At what biaxial strain in the (001) plane does Ta7W (Im-3m) reach a density of 16.37 g/cm³, within 0.03 g/cm³? I addressed this with a series of PBE calculations in Quantum ESPRESSO. Calculations can be carried out only at the following settings: 0, +1.5, +3 and +4.5 %.

My first run used 0 % and gave a value of 16.82 g/cm³. The value obtained so far was too high. Since stretching a crystal usually lowers its density, I chose +1.5 % as the next setting, which gave 16.61 g/cm³. The last two runs, joined by a straight line, point to about +3.2 %. At +3 %, the closest available setting, I obtained 16.45 g/cm³. This step went the right way but fell short, so the next run used +4.5 %. It gave 16.28 g/cm³. No available setting reached the target. The neighbouring settings +3 % and +4.5 % gave results on either side of 16.37 g/cm³, but neither fell within the tolerance. The closer of the two was +3 %, with 16.45 g/cm³, and a linear interpolation between them places the target at about +3.7 %.